One candidate at a time, PBEsol calculations in Quantum ESPRESSO give the ionisation energy of 13 films that contain germanium, until one reaches 6.703 eV within 0.090 eV. For each candidate, the band gap is already known from previous calculations:

```
candidate	crystal structure	film	band gap (eV)
NaGeNO(100)	Pca2_1	5.6 Å	2.21
ZnGeN2(010)	P2_1/c	6.4 Å	1.54
Na2ZnGeO4(010)	C222_1	7.7 Å	2.39
ZrGeSeO3(001)	–	10 Å, Se at the surface	0.30
Ge3Sn(11-20)	R3m	8.3 Å, H-capped	0.71
Ti2GeO6(001)	C2	11.9 Å	3.46
MgGeO3(001)	C2/c	5.1 Å	2.87
CdGeO3(11-20)	R-3c	5.3 Å	1.28
GeSnTeSe(11-20)	R3m	8.4 Å	0.56
Si2GeC(11-20)	R3m	3.5 Å	0.85
Ag2GeS3(100)	Cmc2_1	5.8 Å	1.49
ZnGeO3(11-20)	R3c	10.1 Å	1.16
Si5Ge(100)	I-4m2	5.8 Å, H-capped	1.37
```

Within films that contain germanium, earlier results link a larger band gap to a higher ionisation energy in most cases. This points the search to the next candidate.

For Si5Ge(100), calculated first, the result is 4.779 eV.

To raise the result, we choose Ti2GeO6(001), whose band gap of 3.46 eV is larger. The calculation gives 7.073 eV.

Based on a straight line through the last two values, the target lies at a band gap of approximately 3.12 eV. The closest candidate not yet calculated is MgGeO3(001), at 2.87 eV, and its result is 6.700 eV.

The search stops here, since this crystal meets the requirement. It took three runs.